## Finding the pressure that gives GeO2 (rutile) a chosen static permittivity

The static permittivity of GeO2 (rutile) is to be brought to 12.50, within 0.08, by varying the pressure. Each run is a PBEsol calculation in the unnamed code. Only the settings 0, 5, 10 and 15 GPa are available for runs.

The first run, at 0 GPa, gives 14.11. With the first run at the edge of the range already too high, the remaining candidates all lie on one side. The next is 5 GPa, with 13.30. By a straight line through the last two points, the target lies at about 9.9 GPa. 10 GPa is nearest and gives 12.73. Right direction, too short a step. Going further, to 15 GPa, gives 12.31. No setting meets the target. 10 GPa and 15 GPa are neighbours whose results bracket 12.50, but neither lies within the tolerance. The closer is 15 GPa, with 12.31. A straight line between the two reaches 12.50 at about 12.7 GPa.